Looking through crystals of space group Pmmn for the target density

We go through 11 crystals of space group Pmmn one at a time, computing the density with PBE in VASP, until one lands within 0.20 g/cm³ of 7.53 g/cm³.

Each candidate comes with a known mean atomic mass, as follows:

| candidate | mean atomic mass (u) |
|---|---|
| Si | 28 |
| CdF3 | 42 |
| Si3B | 24 |
| GaH | 35 |
| WSe3 | 105 |
| LaBe2 | 52 |
| GaAlN2 | 31 |
| InH | 58 |
| DyW2 | 177 |
| Cd3C | 87 |
| HfGe3 | 99 |

Within crystals of space group Pmmn, earlier results show that a higher mean atomic mass mostly means a higher density. The search relies on this rule for these crystals only.

CdF3 goes first, with a density of 4.47 g/cm³.

The result lies below the target. Next is Cd3C, whose mean atomic mass is higher (87 u), and it yields 7.51 g/cm³.

The result meets the target of 7.53 g/cm³, so this crystal is the answer.